The aim of this numerical experiment is to find, among 9 films that contain silicon, one whose electron affinity is 3.1 eV within 0.1 eV. The electron affinity is calculated with PBE in SIESTA, one candidate at a time. The geometries entering the calculations had been obtained earlier by relaxation with LDA.

Earlier calculations provide the band gap for every candidate, and these values are collected in the table below.

| candidate | crystal structure | film | band gap (eV) |
|---|---|---|---|
| SiGeSnN4(010) | P2_1/m | 7.8 Å | 0.19 |
| SiO2(110) | I-4 | 18.5 Å | 4.04 |
| SiC(110) | zinc blende | 9.2 Å, H-capped | 2.03 |
| Si3Ge(11-20) | P3m1 | 3.8 Å, H-capped | 3.01 |
| Si2GeSnC2(11-20) | P3m1 | 3.5 Å | 0.58 |
| Ti2Ni2SiGe(100) | Pmn2_1 | 3.6 Å | 0.17 |
| SnSiO4(010) | Cmmm | 6.4 Å | 1.83 |
| SiPbO4(100) | Pmn2_1 | 6.0 Å | 0.36 |
| Si2Ge5C(11-20) | P3m1 | 3.8 Å | 0.47 |

Among films that contain silicon, a larger band gap has in earlier results mostly gone together with a smaller electron affinity. The search uses this to decide which candidate to try. As the first candidate we take SiGeSnN4(010). Its electron affinity comes out at 5.2 eV. Since the result lies above the target, we turn to a crystal with a larger band gap, namely SiC(110) at 2.03 eV. It gives 3.1 eV. Since the value falls inside the tolerance, the search ends here with this crystal as the one sought.